# A screen of crystals that contain antimony by shear modulus

This brief searches 14 crystals that contain antimony for one whose shear modulus is 33.1 GPa, to within 2.0 GPa. Each candidate is calculated in turn with PBEsol, using CP2K 2026.2. The volume per atom of each candidate is known from earlier calculations and is listed below.

```
candidate              volume per atom (Å³)
Al4SbAs3 (P-43m)                     25.075
CaAuSb (half-Heusler)                25.593
TaFeSb (half-Heusler)                17.306
AlSb (zinc blende)                   30.167
AlIn2SbAs2 (Imm2)                    29.156
NbFeSb (half-Heusler)                17.427
VFeSb (half-Heusler)                 15.981
LiSb (P4/mmm)                        21.626
Al4SbAs3 (I-42m)                     24.999
BaSr3Sb2O (I4mm)                     31.920
BiSb6As (R3m)                        30.942
LiSbSe2 (I4_1/amd)                   23.181
SnSbClO2 (Cmcm)                      18.426
La4Bi3Sb (Pm-3m)                     35.535
```

Earlier results indicate that, for crystals that contain antimony, the shear modulus is mostly lower where the volume per atom is larger. The choice of candidates follows this pattern.

1. We start with TaFeSb, which gives 92.9 GPa.
2. Too high. A larger volume per atom should help, so BaSr3Sb2O (31.920 Å³) comes next and yields 25.7 GPa.
3. Next comes AlSb, whose volume per atom of 30.167 Å³ is closest to the linear estimate of 30.311 Å³. Its result is 28.8 GPa.
4. A linear estimate from the last two results places the target near a volume per atom of 27.735 Å³. The closest remaining candidate is AlIn2SbAs2 (29.156 Å³), which yields 26.3 GPa.
5. Against expectation, AlIn2SbAs2 gives a value further from the target, so the volume per atom is only part of the picture. The search continues. To bring the value up, the search moves to a smaller volume per atom. With 25.593 Å³, CaAuSb is chosen, and it gives 32.4 GPa.

That matches the target of 33.1 GPa, so this is the crystal that was sought.